### The elastic constant C33 of crystals that contain scandium and the search for a match

Can one of 16 crystals that contain scandium reach an elastic constant C33 of 348 GPa? A match within 10 GPa counts. We test candidates one after another with PET-OMat-S, run in UPET.

For each candidate, the formation energy comes from earlier calculations. They are listed here.

\begin{tabular}{lrr}
\hline
candidate & structure & formation energy (eV/atom) \\
\hline
ScGaInN3 & P3m1 & -0.5354 \\
Sc3N2 & R-3m & -1.5830 \\
ScHfSn & P4/nmm & -0.4924 \\
YSc2Ga2N5 & R3m & -1.0893 \\
YScN2 & I4\_1/amd & -1.8178 \\
ScAl4BN6 & P3m1 & -1.2244 \\
ScTaPd2Ge2 & R3m & -0.5542 \\
ScAl2GaN4 & P-42m & -1.1891 \\
NaLi6Sc & R-3m & 0.1417 \\
ScIn4SbAs5N & P3m1 & -0.0875 \\
Sc5NiAg4 & P4/mmm & -0.3224 \\
ScGa2N3 & P3m1 & -0.8422 \\
ScAgS2 & R3m & -1.2324 \\
ScZrInC & P-6m2 & -0.6668 \\
ScGe3B3 & R3m & 0.3690 \\
Sc3Ta3Cd2 & P-4m2 & 0.1504 \\
\hline
\end{tabular}

The choice follows a trend seen in earlier results for crystals that contain scandium. In these crystals, the elastic constant C33 mostly falls as the formation energy rises. A higher formation energy usually means a lower elastic constant C33. The first candidate is ScAgS2. Its elastic constant C33 comes out at 142 GPa. That falls short. Next is YScN2, whose formation energy is lower at -1.8178 eV/atom. The calculation yields 344 GPa. That is close enough to 348 GPa. The search among the crystals ends here.